The question here is at which share of F replaced by Br the lattice parameter a of NaF (rock salt) reaches 5.357 Å, within 0.070 Å. We answer it with PBE calculations in Quantum ESPRESSO. Only the following settings are available for runs: 0, 25, 50, 75 and 100 %.

Our first setting is 75 %, which gives 5.833 Å.

Too high so far. A second run at 25 % will show which direction to take, and it gives 5.223 Å.

The target lies between the results at 25 % and 75 %, so we try 50 %, which sits between them. It gives 5.573 Å.

No available setting meets the target. Neighbouring settings 25 % and 50 % bracket 5.357 Å, yet both results fall outside the tolerance. Of the two, 25 % comes closest at 5.223 Å, and linear interpolation puts the target near 35 %.